For InBN2 (P-4m2), the biaxial strain in the (001) plane giving a strain normal to the plane of -0.3 % within 0.1 % is located with PBEsol calculations in VASP 6.6.1. Only -1, -0.5, +0.5 and +1 % are supported as settings for new runs.

The calculation at +1 % yields -0.7 %.
It is known that a crystal that is stretched in a plane usually gets thinner across it. With the current value too low, +0.5 % was therefore chosen next, and -0.4 % was obtained.
The target is met at +0.5 % with -0.4 %. In all, two runs were made.